**Tuning the lattice parameter a of Al2SbP (P-4m2) by pressure**

For Al2SbP (P-4m2) we search for the pressure that gives a lattice parameter a of 4.0489 Å within 0.0040 Å. Each run is a PBE+D3 calculation in CP2K. Only 0, 1, 2 and 4 GPa are available as settings for a run.

The first run, at 0 GPa, gives 4.1223 Å. The current result is too high. It helps to recall that pressure usually shortens the lattice parameters. Following that, we moved to 2 GPa, with a result of 4.0829 Å. A linear estimate from the last two runs points to about 3.7 GPa. We run at the closest available setting, 4 GPa, and get 4.0479 Å. That is close enough to 4.0489 Å to count, so the search ends after three runs.